I search 13 crystals that contain carbon for a maximum zone-centre phonon frequency without LO shift of 765 cm⁻¹ ± 60 cm⁻¹, calculating one candidate after another with PBEsol in VASP. The table below lists the bulk modulus of every candidate, taken from earlier calculations.

| candidate | structure | bulk modulus (GPa) |
|---|---|---|
| ZrTaC2 | R-3m | 289.08 |
| CuTeCN | P6_3mc | 42.66 |
| Si2SnC3 | I-4m2 | 188.97 |
| CuTeCN | R3m | 42.43 |
| Hf2TiCN2 | P3m1 | 269.06 |
| TiNbCN | P4/mmm | 307.37 |
| Ti3CN2 | P-3m1 | 287.73 |
| Zr4TaC5 | I4/mmm | 257.16 |
| HfWCN | P4/mmm | 320.41 |
| Ti3AuC | Pm-3m | 185.01 |
| VWC2 | P-3m1 | 345.52 |
| Cs2PdC2 | P-3m1 | 33.00 |
| TaNb2C3 | P-3m1 | 328.65 |

For crystals that contain carbon, earlier results show bulk modulus and maximum zone-centre phonon frequency without LO shift mostly moving in opposite directions: a higher bulk modulus usually means a lower maximum zone-centre phonon frequency without LO shift. I pick candidates accordingly.

1. First, CuTeCN (R3m): 2168 cm⁻¹.
2. That is too high, so I turn to a crystal with a higher bulk modulus: TiNbCN, at 307.37 GPa. It gives 610 cm⁻¹.
3. A linear estimate places the target at about 281.01 GPa in bulk modulus. Among the remaining crystals, Ti3CN2 (287.73 GPa) is nearest. Its result is 663 cm⁻¹.
4. Fitting a straight line to the last two results gives a bulk modulus of about 249.93 GPa. The nearest candidate left is Zr4TaC5, at 257.16 GPa, which gives 651 cm⁻¹.
5. The result of Zr4TaC5 moved away from the target, against the rule of thumb, so the bulk modulus is not all that counts. Since the value falls short, I move to a lower bulk modulus and choose Si2SnC3 (188.97 GPa). The result is 793 cm⁻¹.

Si2SnC3 meets the target with 793 cm⁻¹, after five runs.